# Search among crystals that contain silicon for a given formation energy

Which of 12 crystals that contain silicon has a formation energy within 0.100 eV/atom of −2.633 eV/atom? Candidates are calculated one by one with MACE-MPA-0 in MACE 0.3.16. For each candidate, the volume per atom from earlier calculations is given below.

| candidate | volume per atom (Å³) |
|---|---|
| SiPb (I-4m2) | 24.68 |
| Hf2TiCo3SiGe2 (Pm) | 14.54 |
| ThSiO4 (I4_1/amd) | 13.78 |
| Fe3Ir6Si2Ge (P-3m1) | 13.82 |
| RbLaSi2O6 (P4/mmm) | 10.53 |
| VPdPt2Si2Ge2 (Pm) | 15.57 |
| CaIn2Si2O8 (P-3c1) | 15.32 |
| SiGe (Pmc2_1) | 21.74 |
| V3CoNi3Si (Pm) | 11.61 |
| NiPdSi (P-62m) | 12.72 |
| ZrMoSi4 (F222) | 15.03 |
| Si6GeSn (R3m) | 22.43 |

For crystals that contain silicon, earlier results link a larger volume per atom with a higher formation energy in most cases. Candidates are picked on that basis.

Starting with VPdPt2Si2Ge2, the result is −0.449 eV/atom. To bring the value down, RbLaSi2O6 is calculated next, with a smaller volume per atom of 10.53 Å³. It yields −2.639 eV/atom. This is within the tolerance. The search ends after two runs with this crystal.